Which share of Ge replaced by B brings the density of states near the Fermi level of Ge3Sn (Pmn2_1) to 0.06 states/eV per atom, within 0.01 states/eV per atom? Calculations with LDA, carried out in GPAW, settle this. Only the settings 0, 4.17, 8.33 and 16.67 % can be computed.

The search starts at 8.33 %, where the value is 0.16 states/eV per atom.

This is too high. One run does not show which way to go, so a second run follows at 16.67 %. It gives 0.21 states/eV per atom.

This moved the result further from the target. The opposite side is tried next, at 4.17 %, with a result of 0.10 states/eV per atom.

The direction was right, but the step was too short. At 0 %, further along, the value is 0.06 states/eV per atom.

The result falls within the tolerance around the target. The search is complete after four runs.